Which of 13 crystals of 5 elements has a Young's modulus of 50.66 GPa, within 8.00 GPa? The Young's modulus is calculated with MACE-MPA-0+D3(BJ) in MACE, one candidate at a time. Previously calculated volume per atom per candidate:

| candidate | volume per atom (Å³) |
|---|---|
| AlGa9In2Se3S9 (P31m) | 23.676 |
| MgTiCdSnO6 (R3) | 11.727 |
| KNaNbBiO6 (F-43m) | 13.871 |
| Cd4Hg4Te6SeS (Pmm2) | 33.106 |
| Cd5Hg3Te6SeS (P1) | 32.973 |
| Al6In2Te2Se3S3 (P3m1) | 26.425 |
| Li4Cd2SiGeO8 (C2) | 12.178 |
| Al3Ga2InAs2P4 (P1) | 21.871 |
| Zr3Hf3S2N6O (Cm) | 13.286 |
| BaSrZrTiO6 (Pmmm) | 13.614 |
| ZrTiSi2N4O2 (P1) | 14.288 |
| BaSrHfTiO6 (P4/mmm) | 13.350 |
| CaLiSnHO4 (P2_1) | 12.567 |

Within crystals of 5 elements, earlier results suggest that a larger volume per atom mostly means a lower Young's modulus. Candidates picked with that in mind.

Began with ZrTiSi2N4O2 and got 114.36 GPa. The value is too high, so the next pick has a larger volume per atom. Al3Ga2InAs2P4, with 21.871 Å³, gives 104.18 GPa. That is above the target. Moved to a larger volume per atom with Al6In2Te2Se3S3, at 26.425 Å³. Result: 41.26 GPa. A straight line through the last two results puts the target at a volume per atom of about 25.745 Å³. Nearest of those left is AlGa9In2Se3S9, at 23.676 Å³, and it gives 54.88 GPa. This crystal meets the target of 50.66 GPa. Search ended after four runs.